Using Quantum ESPRESSO 7.5 with PBE, the search determines the biaxial strain in the (001) plane at which the mean nearest-neighbour distance of SrTiO3 (cubic perovskite) equals 2.114 Å, within a tolerance of 0.001 Å. Runs are possible only at the following settings: -1, 0, +1 and +2 %.

The search begins at 0 %, where the calculation gives 2.129 Å.

The value obtained so far is too high. Because stretching a crystal usually moves its atoms apart, the search moves to -1 %, which gives 2.114 Å. Since the result falls inside the tolerance, the search is complete after two runs.